Here the aim is to adjust the biaxial strain in the (001) plane until the maximum atomic spin moment of Fe2SbAs (Amm2) comes within 0.020 μB of 1.263 μB. Each run is a calculation with PBEsol in VASP 6.6.1. It should be kept in mind that runs are possible at 0, +1, +2 and +3 % and at no other settings.

Our starting point is 0 %, which gives 1.175 μB.

With the first run at an end of the range and its result too low, the remaining candidates lie on one side. +1 % is run next and gives 1.260 μB. The result meets the target of 1.263 μB within the tolerance, and no further runs are needed.